# Matching a wanted transverse speed of sound within a set of crystals of space group P2_1/m

The question was which of 9 crystals of space group P2_1/m had a transverse speed of sound of 4.5 km/s, within 0.1 km/s. The transverse speed of sound was calculated with MACE-MPA-0 in MACE, one candidate at a time. Values of the mean nearest-neighbour distance, known for each candidate from earlier work, are given in the table below.

| candidate | mean nearest-neighbour distance (Å) |
|---|---|
| Ni2SiGe | 2.313 |
| CaMgH4 | 2.044 |
| Pt2SiGe | 2.456 |
| SiSn2Pb | 2.636 |
| GeSn2N4 | 1.932 |
| Ti3CN2 | 2.112 |
| Pd2SiGe | 2.480 |
| ZrHfCoP | 2.486 |
| NiPtSiGe | 2.375 |

Previous results had indicated that, among crystals of space group P2_1/m, a larger mean nearest-neighbour distance usually meant a lower transverse speed of sound, and candidates were chosen with this in view.

The search began with Ti3CN2, which gave 6.1 km/s.

This was too high, so a crystal with a larger mean nearest-neighbour distance was taken next: NiPtSiGe, whose mean nearest-neighbour distance was 2.375 Å. It gave 2.4 km/s.

Since the result was too low, the search moved to Ni2SiGe, a crystal with a smaller mean nearest-neighbour distance of 2.313 Å. Its value was 3.1 km/s.

The search ended without a match. Taken together with the rule that had guided it, the results indicated that the desired crystal would have its mean nearest-neighbour distance between 2.112 Å and 2.313 Å, yet none of the candidates still untried fell within that range. The nearest value obtained was that of Ni2SiGe, at 3.1 km/s.